The aim was to find the biaxial strain in the (111) plane for which TiCoSb (half-Heusler) has a band gap of 0.977 eV, to a tolerance of 0.006 eV. Calculations were carried out with PBEsol in VASP 6.6.1. Runs are available at -3, -2, -1 and 0 % and at no other settings.

We began at 0 %, which yielded 1.091 eV.

An extreme setting was used for the first run, and its value exceeded the target. The remaining candidates therefore all lay to one side of it. Moving to -1 % gave 1.060 eV.

From a linear estimate through the last two runs, the target should be reached at roughly -3.7 %. At -3 %, the closest accessible setting, the value was 0.974 eV.

The result is within the tolerance, and no further runs were needed. In total the search took three runs.